This search looks through 11 tin-doped crystals for a substitution energy of 1.258 eV, within 0.300 eV. I ran r2SCAN calculations in VASP for one candidate after another. For each candidate, the distance to the site's neighbours from earlier calculations is as follows.

| candidate | crystal structure | defect | mean distance to neighbours (Å) |
|---|---|---|---|
| Al3GaBiAs3 | R3m | Sn-doped, cell of 32 atoms | 2.671 |
| BN | zinc blende | Sn-doped, cell of 54 atoms | 1.890 |
| Ti2SbP | P6_3/mmc | Sn-doped, cell of 32 atoms | 2.840 |
| Al3As2P | I-4m2 | Sn-doped, cell of 30 atoms | 2.599 |
| Si4GeC2 | R3m | Sn-doped, cell of 42 atoms | 2.450 |
| Ti3CN2 | P-3m1 | Sn-doped, cell of 24 atoms | 2.155 |
| GaP | wurtzite | Sn-doped, cell of 36 atoms | 2.528 |
| YAl2 | cubic Laves | Sn-doped, cell of 24 atoms | 2.881 |
| MgZnO2 | P3m1 | Sn-doped, cell of 36 atoms | 2.240 |
| Zn3P2 | Ia-3 | Sn-doped, cell of 40 atoms | 2.652 |
| InTe | rock salt | Sn-doped, cell of 32 atoms | 3.138 |

I guide the choice by a trend seen in earlier results for tin-doped crystals: those with a larger distance to the site's neighbours mostly have a lower substitution energy. I started with Sn-doped Si4GeC2 and obtained 1.892 eV. The result is above the target. Next came Sn-doped Al3As2P, with a larger distance to the site's neighbours of 2.599 Å, which gave 2.244 eV. The result for Sn-doped Al3As2P moved away from the target, against the rule of thumb, so distance to the site's neighbours alone does not settle the matter. I continued the search. To bring the value down, I picked Sn-doped Al3GaBiAs3, with a larger distance to the site's neighbours (2.671 Å), and got 1.415 eV. The calculation for Sn-doped Al3GaBiAs3 gave 1.415 eV, which meets the target of 1.258 eV. The search took three runs.